We want the strain along [001] under uniaxial stress at which MnCoB2 (Pmn2_1) has a volume per atom of 8.12 Å³, to within 0.01 Å³, and we find it with PBE calculations in VASP 6.6.1. The choice is limited to the settings that can actually be calculated, namely -2.4, -1.2, 0, +1.2 and +2.4 %.

A first calculation at 0 % yields 8.04 Å³.
The value so far is too low. Since stretching a crystal usually gives it more volume, the next setting to try is +2.4 %, which gives 8.12 Å³.
That is close enough, and the search ends.